This memo tracks a search on SrSnO3 (Imma). The pressure is varied until the lattice parameter b is 7.9093 Å within 0.0080 Å. All runs use r2SCAN in VASP 6.6.1. Runs are possible at 0, 2.5, 5, 7.5 and 10 GPa only.

We begin at 0 GPa and get 8.0650 Å. Current result: too high. From physics, pressure usually shortens the lattice parameters. So the search moves to 2.5 GPa. Result: 8.0216 Å. A linear estimate puts the target near 9.0 GPa. The run at 10 GPa, the nearest available, gives 7.9061 Å. The target was 7.9093 Å. This result is within the tolerance, so the search stops.